**Search among crystals of space group P4/mmm that contain oxygen for a target band gap**

The aim of this search is a band gap of 2.38 eV within 0.10 eV among 12 crystals of space group P4/mmm that contain oxygen. The band gap of each candidate was calculated individually with r2SCAN in the unnamed code. The table below gives the known mean atomic mass for every candidate.

```
candidate  mean atomic mass (u)
LuBi2ClO4                  86.5
Ba2SeO                     92.4
YbTl2ClO4                  85.2
Ca2SeO                     43.8
YbBiSb2O4                  86.2
Ba2SO                      80.7
BaScO2F                    46.7
Ba2TiO4                    55.2
Sr2TeO                     79.7
Ba2ScCuO4                  55.9
Ta4O                      148.0
BaNbO2N                    55.2
```

Among crystals of space group P4/mmm that contain oxygen, a higher mean atomic mass has mostly gone with a smaller band gap in earlier results, and I chose candidates accordingly.

1. For the first candidate, Ta4O, the calculation gives 0.00 eV.
2. To raise the result, I turned to Ba2SeO, which has a lower mean atomic mass of 92.4 u. Its result is 1.81 eV.
3. The last two results, joined by a straight line, point to a mean atomic mass of about 74.9 u. Among those left, Sr2TeO is closest, at 79.7 u. It yields 1.84 eV.
4. The value is below the target. Moving to a lower mean atomic mass, I calculated Ba2ScCuO4, whose mean atomic mass is 55.9 u, and found 2.37 eV.

The search therefore ends here, with this crystal as the one sought.